**Searching crystals with the rock-salt structure for a target transverse speed of sound**

The aim is to find which of 10 crystals with the rock-salt structure has a transverse speed of sound of 3.977 km/s to within 0.100 km/s. Candidates are taken one at a time and calculated with PET-OMAD-S in UPET 0.3.1.

From earlier calculations, the volume per atom of each candidate is already known. The values are listed below.

```
candidate  volume per atom (Å³)
TlI                      40.573
BaS                      31.940
NiS                      12.554
TiN                       9.280
CsI                      55.552
GaN                       9.410
AlP                      15.881
KH                       22.029
HfB                      13.771
HfC                      12.249
```

In crystals with the rock-salt structure, as earlier results show, the transverse speed of sound mostly decreases as the volume per atom becomes larger. This served as our guide in the search.

The search begins with KH. Its transverse speed of sound is 2.670 km/s. Too low, so we move to a smaller volume per atom. The candidate TiN has 9.280 Å³ and gives 5.481 km/s. A straight-line estimate through the latest two results gives a volume per atom of about 16.101 Å³. Of the candidates not yet calculated, AlP lies nearest, at 15.881 Å³, and yields 3.941 km/s. Since this crystal meets the target, we stop here.